We asked at which biaxial strain in the (110) plane the volume per atom of Mn4N (Pm-3m) reaches 9.87 Å³, to within 0.03 Å³, and answered this with LDA calculations in the unnamed code. Only the settings -1.5, 0, +1.5 and +3 % are accessible in these calculations.

The first run, at 0 %, gives 9.66 Å³. At this point the value is too low. It is known that stretching a crystal usually gives it more volume. Following this, we chose +3 %, which gives 10.07 Å³.

A straight line through the last two runs reaches the target at about +1.5 %. The nearest available setting is +1.5 %, which gives 9.86 Å³. This value is close enough to the target of 9.87 Å³, and no further runs are needed.